### Searching crystals of space group R-3m for a chosen effective electron mass

An effective electron mass of 0.857 mₑ, within 0.030 mₑ, is wanted from one of 11 crystals of space group R-3m. Calculations with PBEsol in VASP 6.6.1 test the candidates one after another. The minimum direct gap of every candidate is known from earlier calculations. The table lists them.

```
candidate	minimum direct gap (eV)
AuIrS2	1.35
Cs4AsF	0.49
Mg3ZnSe4	1.23
CaPbS2	1.61
KLiSb2F12	5.01
SrZnO2	2.95
Cs2Cd2Br3F3	0.69
Cs2ZnS2O6	4.20
NaYbTe2	2.25
Sc3AlCd2O8	2.50
ScZn2Al3O8	3.57
```

Earlier results on crystals of space group R-3m show minimum direct gap and effective electron mass rising together in most cases. So a larger minimum direct gap points to a larger effective electron mass. Starting with NaYbTe2, we obtain 0.414 mₑ. The result falls short of the target, so a larger minimum direct gap is needed. Cs2ZnS2O6 has 4.20 eV and gives 0.520 mₑ. Since the value is too low, the next candidate has a larger minimum direct gap. That is KLiSb2F12, with 5.01 eV. Its result is 1.032 mₑ. This search found nothing. The target was 0.857 mₑ. Read with the search rule, the results so far put the minimum direct gap of the wanted crystal between 4.20 eV and 5.01 eV. No remaining candidate has a minimum direct gap in that range. The nearest result was 1.032 mₑ, for KLiSb2F12.